Search over 11 crystals of space group R3m that contain sulfur for a band gap of 0.54 eV, within 0.06 eV. One PBE calculation per candidate, run in Quantum ESPRESSO.

Already available for all candidates is the mean atomic mass:

```
candidate   mean atomic mass (u)
Rb4MoSeS3                     68
Sn4SeS7                       65
Hg7SeS6                      120
Hg5Te4S                      155
CdHg4TeS4                    117
Cu3AuSO                       73
Mg2SeS                        40
Tl3AsS3                      112
MgZn4Se2S3                    54
Cd7Se5S2                      89
Mg5Zn3S8                      36
```

Earlier results for crystals of space group R3m that contain sulfur show that those with a higher mean atomic mass mostly have a smaller band gap. This guides the choice of the next candidate.

First candidate: Mg2SeS, band gap 2.63 eV.

The result is too high. Moving to a higher mean atomic mass, Hg5Te4S at 155 u gives 0.00 eV.

Drawing a straight line through the last two results gives about 131 u for the mean atomic mass. Of those left, Hg7SeS6 (120 u) is nearest: 0.00 eV.

Too low, so a crystal with a lower mean atomic mass is next: Cd7Se5S2 (mean atomic mass 89 u). It gives 0.51 eV.

That is within the tolerance around the target of 0.54 eV, so this crystal is the answer. The search took four runs.